**Screening crystals with the Heusler structure for a given minimum optical phonon frequency**

Among 12 crystals with the Heusler structure, one with a minimum optical phonon frequency of 83.1 cm⁻¹, within 5.0 cm⁻¹, is sought. Calculations use PBEsol in the unnamed plane-wave code, for one candidate at a time. The following table lists the volume per atom of the candidates. All values come from earlier calculations.

\begin{tabular}{lr}
\hline
candidate & volume per atom (Å³) \\
\hline
Ta2ZnMo & 16.099 \\
Ta2CdMo & 17.331 \\
AlNiCu2 & 11.617 \\
In2NiAg & 17.144 \\
TaW2Mo & 15.988 \\
Ac2ZnPb & 31.668 \\
MnPd2Ge & 14.320 \\
AlNi2Mo & 12.464 \\
HfVMn2 & 13.254 \\
TiCo2Ge & 11.978 \\
AlCuRu2 & 12.847 \\
Ta2HgMo & 17.432 \\
\hline
\end{tabular}

Earlier results for crystals with the Heusler structure show that those with a larger volume per atom mostly have a lower minimum optical phonon frequency. This guides the choice of candidate.

The search begins with MnPd2Ge, which gives a minimum optical phonon frequency of 104.4 cm⁻¹. This is too high. So a crystal with a larger volume per atom is next: In2NiAg, with a volume per atom of 17.144 Å³. It gives 80.9 cm⁻¹. This is the crystal that was looked for. The search took two runs.